We look for a minimum direct gap of 3.7 eV, within 0.2 eV, among 9 crystals of three elements. Each candidate is calculated in turn with HSE12s in VASP 6.6.1. We already have the mean atomic mass for all candidates, as listed here.

\begin{tabular}{lrr}
\hline
candidate & structure & mean atomic mass (u) \\
\hline
SnPbO3 & R3m & 75 \\
ZrIrAs & half-Heusler & 119 \\
ScCuS2 & I-42d & 43 \\
ZrPdSn & half-Heusler & 105 \\
GaInAs2 & P3m1 & 84 \\
PbTiO3 & R3m & 61 \\
HfIrAs & half-Heusler & 149 \\
HfPdSn & half-Heusler & 135 \\
HfPbO3 & R3m & 87 \\
\hline
\end{tabular}

For crystals of three elements, earlier results suggest that mean atomic mass and minimum direct gap move in opposite directions: a higher mean atomic mass usually means a smaller minimum direct gap. This is how the candidates are chosen.

The search begins with ZrIrAs, whose minimum direct gap is 1.2 eV.

The result is too low. We move to a crystal with a lower mean atomic mass, PbTiO3 (61 u), which gives 3.6 eV.

This crystal is the one that was looked for, so the search stops here.